The task is to identify, among 9 crystals of four elements, a crystal whose effective hole mass equals 0.78 mₑ within 0.08 mₑ. Calculations are performed with LDA in Quantum ESPRESSO for one candidate at a time. Before these calculations, the crystal structures had been relaxed with PBE.

For each candidate, the band gap is already known from previous calculations, as the table shows.

```
candidate	structure	band gap (eV)
Y2Sc2InN5	R3m	0.54
Al3BP2N2	Pm	0.54
CaHgGeSe3	P-6	0.62
ZnBeCdS3	P3m1	1.50
AlCuAsBr	I2_12_12_1	0.93
ZrHfGe2O8	I-4m2	3.99
ScAlGa2O6	Cm	2.63
ScInGe2O7	C2	2.62
Hf2SiGeO8	I-4	4.33
```

For crystals of four elements, earlier results indicate that a larger band gap mostly comes with a larger effective hole mass, so the next candidate is picked accordingly.

We begin with Hf2SiGeO8, and the calculation gives 1.48 mₑ. Since the result lies above the target, we turn to a crystal with a smaller band gap, namely ScAlGa2O6 at 2.63 eV. It gives 2.36 mₑ. The result for ScAlGa2O6 moved away from the target, contrary to the rule of thumb, so the band gap is evidently not the only factor. The search continues nonetheless. To bring the value down toward the target, a crystal with a smaller band gap is chosen next: Y2Sc2InN5, at 0.54 eV, which gives 0.42 mₑ. The straight line through the last two results hits the target near 0.93 eV in band gap. Of the crystals left, AlCuAsBr is nearest, with 0.93 eV. It comes out at 0.71 mₑ. Since the value falls inside the tolerance, the search ends here with this crystal as the one sought.